Our aim was to identify, among 10 crystals with the Heusler structure, a crystal with a lattice parameter a of 5.7787 Å to within 0.0300 Å. Each candidate's lattice parameter a was calculated in turn with PBEsol in GPAW. The mean atomic mass of every candidate is already known and is listed in the table below.

\begin{tabular}{lr}
\hline
candidate & mean atomic mass (u) \\
\hline
TiMnCo2 & 55.2 \\
Li2AgSn & 60.1 \\
LiNi2Sn & 60.8 \\
AlOs2Mo & 125.8 \\
LiIn2Ir & 107.2 \\
LiNi2Si & 38.1 \\
Ta2VOs & 150.8 \\
LiInAg2 & 84.4 \\
LiNi2Ge & 49.2 \\
LiPd2Sn & 84.6 \\
\hline
\end{tabular}

Among crystals with the Heusler structure, a higher mean atomic mass has generally gone together with a larger lattice parameter a in earlier results, so the search was steered accordingly. The search opened with LiNi2Si, which gave 5.4977 Å. The result was too low. We therefore chose a candidate with a higher mean atomic mass, Li2AgSn with 60.1 u, and obtained 6.4317 Å. Following a straight line through the previous two results, we looked for a mean atomic mass near 44.7 u. The best match left was LiNi2Ge, with 49.2 u, and it gave 5.6165 Å. Drawing a straight line through the two most recent results points to a mean atomic mass of roughly 51.4 u. Among the candidates left, TiMnCo2 lies closest, at 55.2 u, and its calculation returned 5.7610 Å. The search therefore stopped with this crystal as the one being looked for.